Calculations with PBEsol in VASP 6.6.1 were used to find the strain along a shortest lattice vector under uniaxial stress at which the minimum optical phonon frequency of P (single layer) came to 118.64 cm⁻¹, to within 0.60 cm⁻¹. Runs were available for -0.8, 0, +0.8 and +1.6 %, and only for these.

The search began at 0 %, which gave 115.58 cm⁻¹. Too low so far. The direction could not be told from one run, so a run at +0.8 % was added, which gave 112.01 cm⁻¹. The straight line through the last two points crossed the target at about -0.69 %. At -0.8 %, the nearest setting, the result was 118.49 cm⁻¹. The search ended here, since the result was within the tolerance.